# Selecting a crystal with a target maximum zone-centre phonon frequency without LO shift from crystals of space group Amm2

Among 10 crystals of space group Amm2, the search is for a crystal with a maximum zone-centre phonon frequency without LO shift of 201.14 cm⁻¹, within 20.00 cm⁻¹, and the candidates are taken one by one and calculated with PET-OMat-S using UPET.

Previous calculations supply the volume per atom of all candidates considered here, which are listed in the following table.

```
candidate  volume per atom (Å³)
TaMnC2                    9.575
Cu2AgSn                  16.269
KScHf2Se6                28.917
MgZn2CdO4                14.043
InNi2Cu                  13.336
MnFeNi5Pd                11.815
K2PtI3Br                 42.425
HfTiSi4                  15.406
Ti3VW2N6                  9.638
TiTaNbCo9                11.845
```

Earlier results for crystals of space group Amm2 show that those with a larger volume per atom mostly have a lower maximum zone-centre phonon frequency without LO shift, and this trend guides the choice of candidates.

The search begins with InNi2Cu, whose maximum zone-centre phonon frequency without LO shift comes out as 245.26 cm⁻¹. Because the value exceeds the target, HfTiSi4 is tried next, since its volume per atom of 15.406 Å³ is larger. It returns 433.34 cm⁻¹. With HfTiSi4, the result moves away from the target rather than towards it, indicating that the volume per atom is not the whole story. The search continues with the remaining candidates. Because the value exceeds the target, KScHf2Se6 is tried next, since its volume per atom of 28.917 Å³ is larger. It returns 269.58 cm⁻¹. Since this is too high, a crystal with a larger volume per atom is taken next: K2PtI3Br, with a volume per atom of 42.425 Å³, which gives 196.65 cm⁻¹. This crystal is therefore the one that was sought, and the search ends here.